Density among crystals that contain tellurium

Exercise: which of 9 crystals that contain tellurium has a density of 5.457 g/cm³, within 0.100 g/cm³? The density is calculated one candidate at a time with PBE in VASP.

The table lists the known mean atomic mass of every candidate.

| candidate | structure | mean atomic mass (u) |
|---|---|---|
| NbMoTe4 | P-6m2 | 117 |
| K3TeH | Pm-3m | 49 |
| Si3Sb2Te | P-6m2 | 76 |
| BaTe | Imm2 | 132 |
| BeTe3 | Im-3m | 98 |
| Mg3Te | P1 | 50 |
| Sn2Te | P4/nmm | 122 |
| Zn4Te3O | I-43m | 83 |
| Ca3Ru2Te | P6/mmm | 75 |

The choice is guided by a trend seen in earlier results for crystals that contain tellurium: a higher mean atomic mass mostly comes with a higher density.

A first calculation, for Sn2Te, yields a density of 6.624 g/cm³. The result exceeds the target. We therefore choose BeTe3, whose mean atomic mass is lower (98 u), and obtain 6.006 g/cm³. The line through the two most recent results reaches the target near a mean atomic mass of 77 u. We take Si3Sb2Te (76 u) and obtain 5.934 g/cm³. The value exceeds the target, so the choice moves to a lower mean atomic mass. Ca3Ru2Te (75 u) gives 3.031 g/cm³. The search for a crystal with 5.457 g/cm³ ends without a match. The rule and the results so far place the required mean atomic mass between 75 u and 76 u. No untried candidate has mean atomic mass in this range. The closest of the computed values was that of Si3Sb2Te, namely 5.934 g/cm³.